Which of the crystals of space group Pmm2 has the wanted net spin moment per atom

This exercise looks for a net spin moment per atom of 1.385 μB, within 0.060 μB, among 9 crystals of space group Pmm2. Candidates are run one after the other with LDA in VASP 6.6.1. All structures had been relaxed beforehand with PBE.

For each candidate the density of states near the Fermi level is already known from previous calculations, as shown below.

```
candidate  DOS within 0.2 eV of the Fermi level (states/eV per atom)
Zr3Hf4Mn                                                       1.064
TiCo3Ni3W                                                      0.663
Fe3Co5                                                         1.046
TiHClO                                                         0.575
MnCo2Ni                                                        1.665
MnCoNiPd                                                       1.060
CoNiSi2                                                        0.483
MnCoCuPd                                                       0.958
MnCoPdPt                                                       1.103
```

Earlier results for crystals of space group Pmm2 show that those with a higher density of states near the Fermi level mostly have a larger net spin moment per atom. This guides the choice of the next candidate.

1. The search begins with Fe3Co5, which gives 2.040 μB.
2. Since the value is above the target, the next choice is TiCo3Ni3W, whose density of states near the Fermi level is lower at 0.663 states/eV per atom. The result is 0.000 μB.
3. A straight line through the last two results puts the target at a density of states near the Fermi level of about 0.923 states/eV per atom. Of those left, MnCoCuPd comes nearest (0.958 states/eV per atom), and it gives 1.366 μB.

The search ends with this crystal, which meets the target after three runs.